Among 12 crystals that contain titanium, we look for one whose elastic constant C44 equals 60.0 GPa within 4.0 GPa. UPET calculates the elastic constant C44 at the PET-OMat-S level for one candidate at a time. The table below lists the formation energy of each candidate from earlier calculations.

| candidate | structure | formation energy (eV/atom) |
|---|---|---|
| Ti2CuMo | P4/mmm | -0.140 |
| HfTi2C2N | I4mm | -1.194 |
| TiFe6Si6 | P6/mmm | -0.463 |
| Ti2TaN3 | R32 | -1.419 |
| Ti2TaAlRu4 | P4/mmm | -0.720 |
| TiRuSi4 | R-3m | -0.312 |
| TiAl5Co | P4/mmm | -0.437 |
| Ti4MoCN4 | R3m | -1.366 |
| Ti3SnC4 | P-43m | 0.103 |
| TiAl10W | P312 | -0.178 |
| TiTaC | P3m1 | -0.637 |
| TiCoCuAg | P4mm | -0.052 |

For crystals that contain titanium, earlier results link a higher formation energy to a lower elastic constant C44 in most cases, and the search follows this trend. The first calculation, for Ti2TaN3, returns an elastic constant C44 of 161.3 GPa. The result exceeds the target. We move to a higher formation energy and take TiRuSi4 (-0.312 eV/atom), which yields 110.8 GPa. Above target. Next comes Ti3SnC4, with a higher formation energy (0.103 eV/atom), and the result is 50.7 GPa. The straight line through the two latest results hits the target near a formation energy of 0.039 eV/atom. TiCoCuAg, at -0.052 eV/atom, is the nearest remaining choice and returns 62.8 GPa. That value meets the target, which identifies this crystal and ends the search.